Selecting one of the films that contain cobalt by its net spin moment per atom

Out of 11 films that contain cobalt we seek one whose net spin moment per atom is 0.413 μB to within 0.080 μB, computing the net spin moment per atom for one candidate at a time with PBEsol in SIESTA 5.4.2. The density of states near the Fermi level of each candidate is known from earlier calculations and is listed in the table below.

```
candidate	crystal structure	film	DOS within 0.2 eV of the Fermi level (states/eV per atom)
Fe2Co(100)	Fmmm	5.6 Å	1.1
FeCoB2(100)	Pmn2_1	4.5 Å	0.6
CoPdO2(11-20)	R-3m	7.0 Å	0.6
Al6Co4Ni5Ru5(110)	–	10 Å, Co at the surface	0.9
CoAg(11-20)	WC type	9.3 Å	1.2
TiCoO3(0001)	R-3	18.4 Å	0.7
CoNi4(100)	C2/m	3.5 Å	1.7
Mn2Fe3Co5(010)	–	10 Å, Mn at the surface	1.0
CoS2(001)	Pa-3	10.8 Å	0.5
AlCoCu(110)	half-Heusler	3.9 Å	1.0
MnCo2Si(110)	Heusler	3.9 Å	0.9
```

Earlier results for films that contain cobalt show that those with a higher density of states near the Fermi level mostly have a larger net spin moment per atom. This guides the choice of the next candidate.

Candidate 1 is Mn2Fe3Co5(010), giving 2.303 μB.

The result lies above the target, which points to a lower density of states near the Fermi level. The next candidate is CoS2(001), with 0.5 states/eV per atom, and it gives 0.000 μB.

Since the value is too low, the next crystal should have a higher density of states near the Fermi level. The choice is FeCoB2(100), at 0.6 states/eV per atom, and it yields 0.360 μB.

With this the search is complete. This crystal meets the target of 0.413 μB within the tolerance.